The biaxial strain in its plane at which Sb2Se3 (single layer) reaches a given minimum direct gap

Task: find the biaxial strain in its plane at which Sb2Se3 (single layer) has a minimum direct gap of 0.954 eV, within 0.006 eV. The runs use MS2 in VASP. Relaxation of the structures was done earlier, with PBE. The available settings are -2, -1, 0, +1 and +2 %, and no others.

At 0 %, the first run gives 0.983 eV. The value is above the target. The direction is not yet known. A second run at +2 % gives 0.917 eV. A linear estimate from the last two runs gives about +0.9 %. The closest setting we can use is +1 %. The result is 0.951 eV. This meets the target 0.954 eV. No further runs are needed.

The table below lists all runs in the order in which they were made.

<table>
<tr><th>strain (%)</th><th>minimum direct gap (eV)</th></tr>
<tr><td>0</td><td>0.983</td></tr>
<tr><td>2</td><td>0.917</td></tr>
<tr><td>1</td><td>0.951</td></tr>
</table>